We look for a crystal with a formation energy of -0.5145 eV/atom, give or take 0.0500 eV/atom, among 11 crystals that contain tantalum. The calculations use RPA@r2SCAN in VASP and are done for one candidate at a time. The crystal structures used here had been relaxed beforehand with r2SCAN. To guide the search, we use the mean atomic mass of each candidate, which is already available:

| candidate | structure | mean atomic mass (u) |
|---|---|---|
| TaPd2 | I4/mmm | 131.3 |
| TiTaNb2C2 | P3m1 | 73.1 |
| TaN | NiAs type | 97.5 |
| TaAu | P4/nmm | 189.0 |
| TaNbN2 | Pmm2 | 75.5 |
| K2TaNbO6 | Fm-3m | 44.8 |
| TaRuAs | half-Heusler | 119.0 |
| Ta2Ru | I4/mmm | 154.3 |
| TaIrSn | half-Heusler | 164.0 |
| TaC | zinc blende | 96.5 |
| TaInPt | half-Heusler | 163.6 |

Among crystals that contain tantalum, a higher mean atomic mass mostly goes with a higher formation energy, according to earlier results. This helps us choose the next candidate.

1. For the first candidate, TaN, we obtain a formation energy of -1.1801 eV/atom.
2. Too low. We therefore choose TaPd2, whose mean atomic mass is higher (131.3 u), and find -0.4903 eV/atom.

We have found the crystal we were looking for, which ends the search.